There are 11 crystals of space group I-42d to choose from. We want one with an elastic constant C44 of 16.5 GPa, give or take 3.0 GPa. Each candidate is calculated in turn with PBE in the unnamed plane-wave code. Past calculations have worked out the volume per atom for each of these crystals. The table below collects them.

\begin{tabular}{lr}
\hline
candidate & volume per atom (Å³) \\
\hline
Hf2GeN4 & 13.02 \\
ZnSiAs2 & 22.19 \\
ZnGeAs2 & 23.47 \\
InCuSe2 & 25.42 \\
ZnGeP2 & 20.50 \\
HfSe2 & 35.71 \\
AlCuSe2 & 22.23 \\
SiSe2 & 27.48 \\
ZnSiP2 & 19.34 \\
GeSn2N4 & 13.86 \\
BeSnP2 & 20.12 \\
\hline
\end{tabular}

Among crystals of space group I-42d, a larger volume per atom mostly goes with a lower elastic constant C44, according to earlier results. The search uses this to pick the next candidate.

GeSn2N4 comes first. It gives 90.5 GPa. That is too high. So the next crystal should have a larger volume per atom. We pick HfSe2, with 35.71 Å³. It gives 6.2 GPa. Too low. SiSe2 has a smaller volume per atom, namely 27.48 Å³, so it comes next. It gives 22.1 GPa. So the search comes up empty. The wanted volume per atom should sit between 27.48 Å³ and 35.71 Å³. That follows from the results so far and from the rule that guided the search. But none of the remaining candidates lies in that range. The closest was SiSe2, with 22.1 GPa.